For Zr4Se7S (single layer), which biaxial strain in its plane brings the ionisation energy to 5.507 eV? We accept a result within 0.020 eV. Calculations are done with WC, using GPAW with local orbitals. The atomic positions and cells were first relaxed with PBE. The available settings are -1.5, 0, +1.5 and +3 %. No other values can be run.

The first run is at +1.5 %. It gives 5.778 eV.

This is too high. One run does not show which way to go. So a second run is made at −1.5 %. It gives 5.501 eV.

That is close enough to 5.507 eV. We stop here.

For exactly 5.507 eV, interpolation gives a setting of about −1.44 %.